The goal is to find, among 9 crystals that contain tin, one with a band gap of 0.6 eV to within 0.1 eV. We compute the band gap candidate by candidate, using revPBE in GPAW. These calculations start from structures relaxed earlier with another method, namely PBEsol.

The table gives the mean atomic mass for all the candidates, known beforehand.

| candidate | structure | mean atomic mass (u) |
|---|---|---|
| SrCaSn2O6 | I-42m | 46.1 |
| SiSn3O8 | Immm | 42.7 |
| SrHfSnPbO6 | P4/mmm | 68.8 |
| GeSnPbC | P3m1 | 102.6 |
| SnH5CBr3N2 | Amm2 | 33.6 |
| SnSiO4 | F-43m | 35.1 |
| GeSnSeS | Pmc2_1 | 75.6 |
| Ge7Sn | P3m1 | 78.4 |
| GeSnO4 | Cmmm | 42.6 |

We can lean on earlier results here. For crystals that contain tin, a higher mean atomic mass mostly comes with a smaller band gap.

We start with GeSnPbC, whose band gap comes out as 0.0 eV.

The result lies below the target. The next candidate therefore has a lower mean atomic mass, namely Ge7Sn at 78.4 u, and gives 0.0 eV.

Below the target. Next is SrHfSnPbO6, whose mean atomic mass is lower at 68.8 u, giving 2.3 eV.

If the change between the last two results were linear, the target would sit at a mean atomic mass of about 75.9 u. Among those left, GeSnSeS is closest at 75.6 u. It gives 0.7 eV.

So this is the crystal we were looking for.